This section seeks the biaxial strain in the (001) plane that brings the band gap of Si2GeO6 (C222) to 4.502 eV within 0.009 eV, using a series of PBEsol calculations in VASP. The set of settings at which calculations were possible is limited to 0, +0.75, +1.5 and +2.25 %.

The starting point is 0 %, for which the calculation returns 4.588 eV. A value that is too high at an extreme setting leaves only one direction open. Accordingly, +1.5 % was examined next, and it gave 4.525 eV. A straight line through the last two results reaches the target at about +2.05 %. The nearest available setting is +2.25 %, which gives 4.480 eV. No setting satisfies the requirement. The target, 4.502 eV, falls between the results obtained with the neighbouring settings +1.5 % and +2.25 %, and neither is within the tolerance. Setting +2.25 % comes nearest, with 4.480 eV. Interpolating linearly between the two gives approximately +1.88 %.